**BAs (zinc blende): finding the biaxial strain in the (001) plane that gives a wanted band gap**

The question is which biaxial strain in the (001) plane gives BAs (zinc blende) a band gap of 1.59 eV, within 0.02 eV. It was answered by calculations with G0W0@PBEsol in VASP 6.6.1. The geometries used here come from an earlier relaxation with PBEsol, not with the method that produced the tabulated values. Bear in mind that we can only look at 0, +0.75, +1.5 and +2.25 %, since those are the settings for which runs can be done here.

Starting from 0 %, the first result is 1.75 eV. The first run sat at one end of the available settings and its value came out too high. That leaves only the settings on one side, so the next run uses +0.75 %, which gives 1.59 eV. This is within the tolerance of the target, so the search stops here after two runs.